Which biaxial strain in the (001) plane gives Si5SnC2 (Cm) an in-plane stress of 3.6 GPa? The tolerance is 0.7 GPa. Runs with PBE in CP2K 2026.2 settle this. Each run must use one of the settings -3, -1.5, +1.5 and +3 %.

Run one is at +3 %. It gives 6.2 GPa.

The result up to now is too high. The relevant fact is that more stretching needs more tensile stress. This points toward −1.5 %. At −1.5 % the value is −3.5 GPa.

By a linear estimate, the target lies near +1.8 %. The next run uses +1.5 %, which is nearest. It gives 3.3 GPa.

This lies within the tolerance, and the search ends.